### Finding a target band gap among crystals of space group Pm

The aim is to find, among 15 crystals of space group Pm, one with a band gap of 1.92 eV, to within 0.08 eV. Candidates are calculated one after another with r2SCAN, using VASP 6.6.1. Structural relaxation was done first, with PBE, and the calculations here were run on the resulting structures.

The table below gives the known mean atomic mass of each candidate.

```
candidate	mean atomic mass (u)
Zr4PdPt3Si4	97.4
Y4Sc2GaInN8	46.4
MgSnO2	43.8
ScAlGaBP4	34.5
CoNi2PtSi4	60.5
Y3Sc4AlN8	36.6
Co2Pd2Si3Ge	60.9
Ga3In4BN8	49.5
FeMoPbP	97.5
Si3Pb3Sb8	120.0
Mg3Zn5O8	33.0
Y4Sc2InBN8	42.7
Y3Al3In2N8	43.1
Zr2NiPtSi4	68.6
SiGeSnN4	39.4
```

In previous results for crystals of space group Pm, the band gap is mostly smaller when the mean atomic mass is higher. That trend guides which candidate to try.

Candidate 1 is Co2Pd2Si3Ge. The calculation gives 0.00 eV. The value falls short, so the next choice is Mg3Zn5O8, with a lower mean atomic mass of 33.0 u. It comes out at 1.97 eV. That matches the target 1.92 eV within the tolerance, and the search ends after two runs.